Status of the search among crystals that contain silicon for a wanted band gap

I have 11 crystals that contain silicon to choose from, and I want one with a band gap of 5.062 eV within 0.100 eV. I compute the band gap for one candidate at a time, with HSEsol in VASP. I did not relax the structures in this step. They come from an earlier relaxation with r2SCAN.

Here is the mean atomic mass of every candidate, known in advance.

<table>
<tr><th>candidate</th><th>structure</th><th>mean atomic mass (u)</th></tr>
<tr><td>Si3Sn</td><td>P3m1</td><td>50.74</td></tr>
<tr><td>MnCu2SiS4</td><td>Pmn2_1</td><td>42.29</td></tr>
<tr><td>MgCd7Si4</td><td>P-43m</td><td>76.96</td></tr>
<tr><td>ZrTa3Si3Ge</td><td>Pm</td><td>98.87</td></tr>
<tr><td>Ca3SiO</td><td>Imma</td><td>32.86</td></tr>
<tr><td>WSiSn2O8</td><td>R3m</td><td>48.11</td></tr>
<tr><td>Si7Ge</td><td>Pm</td><td>33.65</td></tr>
<tr><td>SiGeO4</td><td>P2_1/c</td><td>27.45</td></tr>
<tr><td>SiGe</td><td>P-6m2</td><td>50.36</td></tr>
<tr><td>Ca3SiO</td><td>Pm-3m</td><td>32.86</td></tr>
<tr><td>Ag2HgSiTe4</td><td>I-42m</td><td>119.35</td></tr>
</table>

Earlier results for crystals that contain silicon show that those with a higher mean atomic mass mostly have a smaller band gap, and I used this to guide my choice. First I calculated Ag2HgSiTe4, and the band gap is 0.517 eV. The value is below the target. I therefore chose Si7Ge, with its lower mean atomic mass of 33.65 u, and got 0.813 eV. Since the result is too low, I moved to SiGeO4, whose mean atomic mass is lower at 27.45 u. The result is 5.112 eV. This is the crystal I was looking for, so the search ends after three runs.